Dependence of the mean nearest-neighbour distance of W2MoSe2S4 (single layer) on biaxial strain in its plane

For W2MoSe2S4 (single layer), the biaxial strain in its plane is varied until the mean nearest-neighbour distance is within 0.0020 Å of 2.4537 Å. All runs use PET-OMat-S in UPET 0.3.1. No runs are provided outside the set -3, -1.5, 0, +1.5 and +3 %.

Run 1: 0 %, result 2.4427 Å.
+1.5 % is chosen next. The value so far is too low, and stretching a crystal usually moves its atoms apart. The run with +1.5 % gives 2.4528 Å.
This value meets the target within the tolerance, and the search is finished after two runs.